Adjustment of strain along [11-20] under uniaxial stress to reach a target volume per atom in SiSn (R3m)

The search concerns SiSn (R3m) and asks which strain along [11-20] under uniaxial stress brings its volume per atom to 27.56 Å³, within 0.02 Å³. The answer is obtained from PBE calculations in VASP. Calculations are available only at -2.25, -1.5, -0.75 and 0 %.

The search begins at 0 %, where the result is 27.89 Å³. The value obtained so far is too high. Since stretching a crystal usually gives it more volume, the next setting is -0.75 %, which gives 27.80 Å³. A straight line through the two most recent results suggests the target near -2.75 %. The closest available setting is at -2.25 %, and there the value is 27.57 Å³. The result meets the target of 27.56 Å³ within the tolerance, so the search stops after three runs.